The target is a band gap of 2.174 eV for Mg2VInO6 (Cc), with a tolerance of 0.010 eV. The setting varied is biaxial strain in the (001) plane, and each point is calculated with PBE in VASP. Only 0, +1, +2 and +3 % can be used as settings for the runs.

The first run, at +3 %, gives 1.878 eV. At the end of the range, the first run fell short of the target. That leaves the settings on one side only. With +1 %, the result is 2.081 eV. A straight line through the last two results puts the target near +0.1 %. We run the nearest available setting, 0 %, and get 2.172 eV. The tolerance is met, and the search concludes.